The goal is to find the share of Nb replaced by Fe at which the lattice parameter a for Nb (bcc) comes to 3.091 Å, within 0.020 Å. I ran MEAM calculations in LAMMPS at several settings. We can only run at 0, 25, 50 and 75 %, which means the closest match among those is the best we can report.

The first setting tried is 0 %, which gives 3.302 Å.

That first value was too high, and because it came from the setting at the edge of the range, there's just one direction left to try. 50 % came next and gave 3.081 Å.

That sits within the tolerance of the target, so no further runs are needed. Total: two runs.